**Adjusting share of N replaced by As to reach a target density for BN (zinc blende)**

At which share of N replaced by As does the density of BN (zinc blende) come to 5.004 g/cm³ within 0.050 g/cm³? This was determined from a series of PBEsol calculations performed with Quantum ESPRESSO 7.5. Runs are available at 0, 25, 50, 75 and 100 % and at no other settings.

A calculation at 25 % gives a value of 4.325 g/cm³. The value falls short of the target. To establish the direction of change, we ran a second calculation at 75 %, which yields 5.118 g/cm³.

The results at 25 % and 75 % enclose the target. A run at the intermediate setting 50 % gives 4.847 g/cm³. Between the neighbouring settings 50 % and 75 % the result passes through the target of 5.004 g/cm³, but neither setting itself comes within the tolerance. The best available result is therefore that for 75 %, 5.118 g/cm³. On a linear interpolation, the target corresponds to about 64 %.